Using Quantum ESPRESSO 7.5 with PBE+D3(BJ), we calculate the band gap of 9 crystals that contain oxygen, one at a time, looking for a value of 1.9 eV within 0.2 eV. The geometries come from an earlier relaxation with PBEsol. The table below lists the mean atomic mass of each candidate, which is already known.

| candidate | mean atomic mass (u) |
|---|---|
| Mg5ZnO6 (Cm) | 24 |
| AuO2 (I4_1/amd) | 76 |
| MgZn7O8 (Pm) | 38 |
| AlIn3O6 (R3) | 47 |
| MgZnO2 (Pmn2_1) | 30 |
| SiO2 (P4_12_12) | 20 |
| ZnAl2O4 (spinel) | 26 |
| AlInO3 (R32) | 38 |
| SiO2 (C222_1) | 20 |

Among crystals that contain oxygen, a higher mean atomic mass has mostly gone with a smaller band gap in earlier results. This helps us decide which candidate to try.

We start with Mg5ZnO6. Its band gap is calculated to be 2.8 eV.

This is too high, so the next candidate should have a higher mean atomic mass: MgZnO2, with 30 u. It gives 1.9 eV.

As this falls within the tolerance, the search ends with this crystal, after two runs in total.